### Setting the volume per atom of AlN (wurtzite) by means of biaxial strain in the (0001) plane

The target is a volume per atom of 10.88 Å³ for AlN (wurtzite), with a tolerance of 0.02 Å³. The setting varied is the biaxial strain in the (0001) plane. Each run uses SevenNet-0 in SevenNet. Calculations are available only at 0, +1, +2 and +3 %.

A first calculation at 0 % yields 10.62 Å³. A result that is too low calls for a change of setting. The change is chosen because stretching a crystal usually gives it more volume. +2 % is taken next. It yields 10.89 Å³. With 10.89 Å³, the run at +2 % is within the tolerance. The search ends here. The runs interpolate to about +1.93 % for a value of exactly 10.88 Å³.